Finding the biaxial strain in the (001) plane that gives Mo2SeS3 (P2_1/m) the wanted in-plane stress

The question is at which biaxial strain in the (001) plane the in-plane stress of Mo2SeS3 (P2_1/m) reaches -3.4 GPa, within 0.7 GPa. I answered it with LDA calculations in CP2K. Only -2.4, -1.2, +1.2 and +2.4 % are available as settings for the runs, so intermediate values can't be checked directly.

At +1.2 %, the first calculation comes out at 3.3 GPa.

As the value is too high and more stretching needs more tensile stress, the search shifts to -2.4 %. That run gave -7.4 GPa.

Going by a straight line through the previous two points, the target should be near -1.1 %. At -1.2 %, the nearest setting on offer, the result is -3.6 GPa.

Good enough, as it's inside the tolerance, and the search ends there.